Which biaxial strain in the (0001) plane gives GaInSbP (P3m1) a band gap of 0.393 eV? We accept results within 0.009 eV. The calculations use VASP 6.6.1 with r2SCAN. The structures used here come from an earlier relaxation with PBEsol. The choice is limited to -2.4, -1.2, 0 and +1.2 %. A run at a setting in between is not possible.

The first setting is 0 %. It gives 0.323 eV. This lies below the target. A second run at -1.2 % shows the direction. It gives 0.389 eV. It is within the tolerance. So two runs were enough to reach the target.